**Crystals of three elements: selection by transverse speed of sound**

Search among 12 crystals of three elements for a transverse speed of sound of 3.39 km/s (tolerance 0.09 km/s). Each candidate run separately, MACE-MPA-0 in MACE 0.3.16. Mean atomic mass of each candidate, already known:

| candidate | mean atomic mass (u) |
|---|---|
| Al3InO6 (C2/m) | 29.2 |
| Sc3InO6 (Pc) | 34.6 |
| Re2SbS2 (P2_1/m) | 111.7 |
| MgHg2Te3 (P3m1) | 134.7 |
| CuBiO2 (R-3m) | 76.1 |
| Zr3GeSn2 (Cm) | 97.3 |
| MnFe2Pt (P-6m2) | 90.4 |
| ZrIn2N3 (Immm) | 60.5 |
| Zr2MoN3 (Immm) | 53.4 |
| Ba2Cu2O3 (C2/m) | 64.2 |
| CdNiO2 (R-3m) | 50.8 |
| ScZrAl (P3m1) | 54.4 |

Among crystals of three elements, those with a higher mean atomic mass have mostly had a lower transverse speed of sound in earlier results, so the search uses mean atomic mass as a guide.

1. Ba2Cu2O3 first. Result 1.79 km/s.
2. This is too low, so the next candidate has a lower mean atomic mass: Al3InO6, with 29.2 u. It gives 4.30 km/s.
3. A line through the last two points gives mean atomic mass near 41.9 u. Sc3InO6, at 34.6 u, is nearest. Result 4.01 km/s.
4. Above target, so higher mean atomic mass next: ScZrAl, mean atomic mass 54.4 u, gives 3.45 km/s.

This crystal fits. No further candidates checked.